## Setting the density of La4TiAs4C (P-6m2) by varying the pressure

Which pressure gives La4TiAs4C (P-6m2) a density of 5.06 g/cm³, within 0.03 g/cm³? We address this with PET-OMat-S calculations in UPET 0.3.1. Calculations are available only at 0, 2, 4 and 6 GPa.

The first run, at 0 GPa, gives 4.69 g/cm³. The current result is too low. It is known that pressure raises the density. This points to 2 GPa, which yields 4.87 g/cm³. A linear estimate places the target near 4.1 GPa. The closest available setting is 4 GPa. The run gives 5.04 g/cm³. This agrees with the target within the tolerance, and the search ends.

A complete list of runs, in order of execution, follows.

| pressure (GPa) | density (g/cm³) |
|---|---|
| 0 | 4.69 |
| 2 | 4.87 |
| 4 | 5.04 |